Minimum direct gap search among crystals that contain silicon

Candidates: 13 crystals that contain silicon. Target minimum direct gap 2.6 eV ± 0.3 eV. One calculation per candidate, PBE0@PBE, GPAW. Structures relaxed beforehand with PBE. Candidates with their known mean atomic mass:

```
candidate  structure  mean atomic mass (u)
Si2GeN4           Cc                 26.40
K2SiF6         Fm-3m                 24.47
SiO2        I4_1/amd                 20.03
Si4GeSnN8         Pm                 29.70
MgSiN2         I-42d                 20.10
SiO2            P2_1                 20.03
Si3Pb2C5          Cm                 55.87
ZrSi2GeO8      I-4m2                 29.00
MgSiN2          R-3m                 20.10
MgSiO3           R3c                 20.08
Si3SnO8         Fmm2                 27.58
Si2N2O        Cmc2_1                 20.04
Si5PbC6         P3m1                 34.97
```

Guide for the search: in earlier results for crystals that contain silicon, minimum direct gap mostly falls as mean atomic mass rises, a higher mean atomic mass going with a smaller minimum direct gap.

Began with Si3SnO8, which gives 6.0 eV.

Too high, so the search moves to a higher mean atomic mass. Si5PbC6, with 34.97 u, gives 2.5 eV.

This crystal fits. No further candidates checked.